**Finding the strain along [001] under uniaxial stress at which GeO2 (rutile) reaches a target volume per atom**

Goal: find the strain along [001] under uniaxial stress that gives GeO2 (rutile) a volume per atom of 9.396 Å³, to within 0.005 Å³. Method: PBEsol in VASP 6.6.1. Only -3.6, -2.4, -1.2 and 0 % can be used as settings.

Starting at 0 % gives 9.426 Å³. The current result is too high. We know that stretching a crystal usually gives it more volume. So we move to -1.2 %. The result there is 9.394 Å³.

That is close enough to 9.396 Å³. We stop here. An exact value of 9.396 Å³ would need about -1.12 %, by interpolation between the runs.